The goal is to find the biaxial strain in the (001) plane at which the in-plane stress for TaNbP2 (Pc) comes to 7.341 GPa, within 0.800 GPa. I ran PBEsol calculations in GPAW at several settings. The calculations can only be done at -2, -1, +1 and +2 %. Any answer has to come from that set.

First run: -1 %, giving -4.183 GPa. As the value is too low and more stretching needs more tensile stress, the search shifts to +1 %. That run gave 3.787 GPa. From the last two runs, a linear estimate gives about +1.9 %. The next run is at +2 %, the closest setting available, and it gives 7.627 GPa. This one is inside the tolerance, which ends the search.